There are 13 crystals of space group Cmcm to choose from, and the one wanted has a band gap on the k-point mesh of 1.3 eV, to within 0.1 eV. Its band gap on the k-point mesh is found by calculations with PBE+U in VASP 6.6.1, done for one candidate after another. Gaps under 0.1 eV are given as zero. Each candidate's mean atomic mass is known in advance and appears in the table below.

| candidate | mean atomic mass (u) |
|---|---|
| BaFe2C2O7 | 32.1 |
| Eu3ZnCo3 | 99.7 |
| BaFe2B2O7 | 31.9 |
| BaNa2V2O7 | 33.1 |
| Na3NiPdO4 | 33.1 |
| EuGa10Os2 | 94.6 |
| KZrMnF7 | 31.8 |
| KNaVF5 | 26.0 |
| Li2Gd2Si3 | 58.9 |
| Gd3Mn2Ge3 | 99.9 |
| EuGa3Pd | 93.5 |
| VWO3F2 | 45.8 |
| Gd2Al5Ga | 64.9 |

Among crystals of space group Cmcm, the band gap on the k-point mesh has mostly been found to decrease as the mean atomic mass becomes higher in earlier results, so this helped decide which candidate to try next.

For the first candidate, KZrMnF7, the calculated band gap on the k-point mesh is 4.6 eV. The result lies above the target, so EuGa3Pd is tried next, as its mean atomic mass is higher (93.5 u). It gives 0.0 eV. Since the result is below the target, a crystal with a lower mean atomic mass is chosen next. This is Gd2Al5Ga, whose mean atomic mass is 64.9 u, and it gives 0.0 eV. The value is too low. The next choice is therefore VWO3F2, which has a lower mean atomic mass of 45.8 u, and its result is 1.3 eV. With this value inside the tolerance, this crystal is the one that was looked for.